## Screening crystals of space group R3m by effective hole mass

This search covers 14 crystals of space group R3m. The target is an effective hole mass of 2.302 mₑ, within 0.080 mₑ. We run PBEsol in VASP for one candidate at a time. Here is the band gap for each candidate, taken from earlier calculations.

```
candidate    band gap (eV)
Sc3GaInN5            1.034
ZnGa4As4S            0.505
HfGeN2               0.369
Al3InP4              1.061
Ga5As4P              0.621
YAsO3                4.112
YInS2                0.599
Ga4As3P              0.675
InAsO3               2.578
MgZn3CdS5            1.620
Zn4Te2SeS            0.381
RbK3ZnP2             0.898
ScAlB2N4             2.265
Cs2Tl2I3Cl3          0.531
```

Among crystals of space group R3m, the effective hole mass is mostly larger where the band gap is larger. This is known from earlier results. We choose candidates with it in mind.

1. For HfGeN2, the first candidate, the effective hole mass is 0.579 mₑ.
2. The result is too low. Next comes a crystal with a larger band gap. We take InAsO3 (2.578 eV) and get 2.111 mₑ.
3. This is too low. So we pick a crystal with a larger band gap: YAsO3, with 4.112 eV. It gives 2.258 mₑ.

This value is close enough to 2.302 mₑ. We have found our crystal.